For PtS (P4_2/mmc), the mean nearest-neighbour distance depends on the biaxial strain in the (001) plane. The aim is to find the setting that gives 2.325 Å within a tolerance of 0.001 Å, and rSCAN calculations in VASP are used for this. It is assumed that runs are possible at -1.5, -0.75, 0, +0.75 and +1.5 % and at no other settings.

First, the calculation is carried out at 0 %. The result is 2.321 Å. The next setting is fixed by the observation that stretching a crystal usually moves its atoms apart. As the present value is too low, the run is made at +1.5 %. It gives 2.329 Å.

Drawing a straight line through the two most recent results places the target at about +0.75 %. The calculation is carried out at +0.75 %, the setting closest to this, giving 2.325 Å. Since this lies within the tolerance, no further run is needed.